Which share of S replaced by Se brings the lattice parameter a of Mo2TeS3 (single layer) to 3.372 Å? We accept anything within 0.007 Å. To find out, we run Stillinger-Weber in LAMMPS 22 Jul 2025. There are runs at 0, 33.3, 66.7 and 100 %. Those are the only settings we can use.

The first run is at 66.7 %. It gives 3.335 Å.

This falls short. One run cannot show the direction, so we check 100 %. It gives 3.374 Å. This is close enough to 3.372 Å. We are done, after two runs.